For AlAg (WC type), find the biaxial strain in the (0001) plane at which the Fermi velocity comes to 9.61 ×10⁵ m/s within 0.01 ×10⁵ m/s. Each run is a calculation with PBEsol in GPAW 26.7.0. Results can be obtained for 0, +0.8, +1.6 and +2.4 %, and for no other settings.

A first calculation at 0 % yields 9.56 ×10⁵ m/s. Result of the first run: too low, at an extreme setting. That leaves the settings on one side only. Next: +1.6 %, which gives 9.64 ×10⁵ m/s.

By a linear estimate from the last two runs, the target lies near +1.00 %. The closest setting available, +0.8 %, gives 9.60 ×10⁵ m/s. This is within the tolerance, so the search ends here.